This entry records a search among 11 crystals of space group I4/mcm for one with a band gap of 4.342 eV, within 0.050 eV. Candidates are calculated one after another with r2SCAN, using VASP. The candidates and their volume per atom, taken from earlier calculations, are shown below.

| candidate | volume per atom (Å³) |
|---|---|
| InTlS2 | 26.127 |
| ZnPbTe2 | 28.631 |
| AlTlH4 | 11.753 |
| Zr2Ga | 20.353 |
| RbAgF3 | 16.510 |
| Cs3ZnBr5 | 39.593 |
| Zr2Ir | 20.400 |
| NaInTe2 | 31.744 |
| Mn2B | 8.556 |
| InTlTe2 | 34.112 |
| Al2Ni | 13.552 |

Earlier results for crystals of space group I4/mcm show that those with a larger volume per atom mostly have a larger band gap, which guides the choice of candidate.

First, NaInTe2 is calculated: 1.010 eV.

This is too low, so a crystal with a larger volume per atom is tried next: Cs3ZnBr5, whose volume per atom is 39.593 Å³. It gives 4.373 eV.

The search is complete after two runs, as this is the crystal sought.